Which biaxial strain in the (0001) plane brings the effective electron mass of W2Mo2Se5S3 (P3m1) to 0.884 mₑ, within 0.008 mₑ? GFN1-xTB calculations in tblite 0.8.0 are made at several settings to find out. The available settings are limited to -1.5, -0.75, 0, +0.75 and +1.5 %.

The run at -0.75 % comes first and gives 1.021 mₑ. Since the value is too high and its trend unknown, the next run goes to -1.5 % and gives 1.036 mₑ. The last step went the wrong way, so the next run is on the other side, at +0.75 %. It gives 0.915 mₑ. By a straight line through the two latest values, the target lies at about +1.33 %. At +1.5 %, the nearest setting, the result is 0.886 mₑ. This meets the target of 0.884 mₑ within the tolerance, and the search stops after four runs.